## Searching films that contain oxygen for a chosen ionisation energy

Which of 14 films that contain oxygen has an ionisation energy of 7.42 eV, within 0.10 eV? We calculate the ionisation energy with PBE in Quantum ESPRESSO 7.5, one candidate at a time.

For each candidate we already have the band gap from previous calculations:

| candidate | crystal structure | film | band gap (eV) |
|---|---|---|---|
| GeSnO4(001) | P2_1/c | 10.3 Å | 1.0 |
| LuAlO3(11-20) | R3c | 5.2 Å | 3.4 |
| Cu2O(111) | Pn-3m | 12.4 Å | 0.5 |
| CaSnO3(001) | Pnma | 5.6 Å | 1.8 |
| AlGaO3(100) | C2/m | 11.9 Å | 3.1 |
| GaCuO2(11-20) | P6_3/mmc | 6.0 Å | 0.7 |
| Li3Zn2SbO6(010) | C2/m | 4.6 Å | 2.1 |
| LiMnAsO4(100) | I-4 | 7.5 Å | 1.6 |
| MgZnCdO3(11-20) | P3m1 | 6.3 Å | 1.0 |
| MgTa2O6(100) | P4_2/mnm | 7.2 Å | 3.2 |
| SiGeO4(010) | P2_12_12 | 9.4 Å | 3.2 |
| CO2(001) | P4_12_12 | 16.9 Å | 5.6 |
| SnO2(0001) | P3_121 | 12.8 Å | 1.4 |
| BaAgO2(001) | Cmcm | 8.7 Å | 0.9 |

The choice of candidate is guided by earlier results for films that contain oxygen, in which a larger band gap mostly came with a higher ionisation energy.

A first calculation for GaCuO2(11-20) gives 4.93 eV.

The value falls short of the target, so we go to a larger band gap. For SiGeO4(010) (band gap 3.2 eV), the result is 7.35 eV.

Since this is close enough to 7.42 eV, we have found the crystal and stop here after two runs.